## The biaxial strain in the (010) plane at which TaNb4N5 (Amm2) reaches the target density

For TaNb4N5 (Amm2), the density is to be brought to 9.605 g/cm³, within 0.020 g/cm³, by varying the biaxial strain in the (010) plane. Calculations with PBEsol in VASP 6.6.1 supply the values. Runs can be performed at 0, +0.8, +1.6 and +2.4 % and at no other settings.

A first calculation at 0 % yields 9.710 g/cm³.
The current result is too high, and stretching a crystal usually lowers its density. This points to +1.6 % as the next setting. The run there gives 9.494 g/cm³.
The last two runs, joined by a straight line, meet the target near +0.78 %. Of the available settings, +0.8 % is closest. It gives 9.604 g/cm³.
With the target at 9.605 g/cm³, the result falls within the tolerance. The search therefore stops.